Finding the share of Ti replaced by Al that gives Ti2O3 (R-3c) a target density

Runs with BLYP+U in VASP are to find the share of Ti replaced by Al at which the density of Ti2O3 (R-3c) is 4.25 g/cm³, within 0.02 g/cm³. The settings are limited to 0, 50, 75 and 100 %.

Start at 75 %, giving 3.90 g/cm³. Too low. A second run at 50 % shows which way to go. It gives 4.03 g/cm³. A straight line through the last two runs reaches the target near 8 %. The nearest available setting is 0 %, which gives 4.26 g/cm³. This lies within tolerance. No further runs are needed.